## A crystal with the wanted ionisation energy among films with (010) faces that contain nitrogen

Goal: find a crystal among 14 films with (010) faces that contain nitrogen with an ionisation energy of 3.90 eV ± 0.08 eV. Each candidate gets its own PBEsol run in Quantum ESPRESSO. Here is the band gap for each candidate, taken from earlier calculations.

<table>
<tr><th>candidate</th><th>crystal structure</th><th>film</th><th>band gap (eV)</th></tr>
<tr><td>YIn2N3(010)</td><td>Immm</td><td>9.6 Å</td><td>0.458</td></tr>
<tr><td>AlGaPN(010)</td><td>Cm</td><td>7.0 Å</td><td>0.968</td></tr>
<tr><td>Y2Sc2InN5(010)</td><td>Immm</td><td>7.0 Å</td><td>0.656</td></tr>
<tr><td>Sc2AlIn2N5(010)</td><td>Imm2</td><td>9.1 Å</td><td>1.097</td></tr>
<tr><td>NaLiH4N2(010)</td><td>Fdd2</td><td>10.5 Å</td><td>2.324</td></tr>
<tr><td>AlBN2(010)</td><td>Cm</td><td>5.3 Å</td><td>1.963</td></tr>
<tr><td>Ga3AsPN(010)</td><td>Cm</td><td>5.5 Å</td><td>0.641</td></tr>
<tr><td>Al2GaInN4(010)</td><td>Cm</td><td>6.5 Å</td><td>1.612</td></tr>
<tr><td>TaNO(010)</td><td>P2_1/c</td><td>5.0 Å</td><td>0.672</td></tr>
<tr><td>Sc3Al2N5(010)</td><td>Immm</td><td>8.8 Å</td><td>0.747</td></tr>
<tr><td>B4PN3(010)</td><td>Cm</td><td>5.4 Å</td><td>2.544</td></tr>
<tr><td>SiGeN2O(010)</td><td>Cc</td><td>11.3 Å</td><td>2.469</td></tr>
<tr><td>Al3InN4(010)</td><td>Cm</td><td>6.4 Å</td><td>1.794</td></tr>
<tr><td>ScGaN2(010)</td><td>Pmc2_1</td><td>11.8 Å</td><td>1.707</td></tr>
</table>

Past results on films with (010) faces that contain nitrogen point one way. A larger band gap usually comes with a higher ionisation energy, and that helps decide what to try.

1. Candidate 1 is Sc2AlIn2N5(010), with an ionisation energy of 4.23 eV.
2. Too high. Going to a smaller band gap, I picked Sc3Al2N5(010) (0.747 eV), which gives 3.91 eV.

This result fits, so this crystal is the answer and the search ends.